The question here is which of 9 crystals of space group R3m reaches an elastic constant C12 of 37.0 GPa, give or take 1.0 GPa. We calculated the elastic constant C12 one candidate at a time, using LDA in CP2K. From earlier calculations we already know the volume per atom for every candidate. These values are shown here:

| candidate | volume per atom (Å³) |
|---|---|
| CdTe | 33.567 |
| AlGaIn2Sb4 | 30.880 |
| Al2PN | 14.590 |
| AlSbTe2Se | 26.695 |
| GeSnBi2Te5 | 31.423 |
| Zn5Te2S3 | 22.000 |
| InSbTe2Se | 28.350 |
| GaBN2 | 8.440 |
| Zn3Cd2Se2S3 | 22.056 |

To pick candidates, we used a trend from earlier results for crystals of space group R3m. There, a larger volume per atom mostly comes with a lower elastic constant C12.

1. First we calculated Al2PN: 63.3 GPa.
2. The value is above the target, so we picked Zn5Te2S3, which has a larger volume per atom (22.000 Å³). Its result is 46.3 GPa.
3. A linear estimate based on the last two results gives a volume per atom of about 26.054 Å³. Of the remaining crystals, AlSbTe2Se is closest at 26.695 Å³, and its result is 36.3 GPa.

So this is the crystal we were looking for.